We searched for the pressure that brought the lattice parameter a of B2SbAs (P-4m2) to 3.5128 Å, within 0.0050 Å, using r2SCAN calculations performed with VASP. The grid of settings comprised 0, 4, 8 and 12 GPa only.

The search began at 0 GPa, where the value was 3.5489 Å. The result was too high. It is known that pressure usually shortens the lattice parameters. The search therefore moved to 4 GPa, and this run gave 3.5113 Å. The value was within the tolerance, and the search was complete after two runs. An interpolation of the results indicated that exactly 3.5128 Å would be obtained at roughly 3.84 GPa.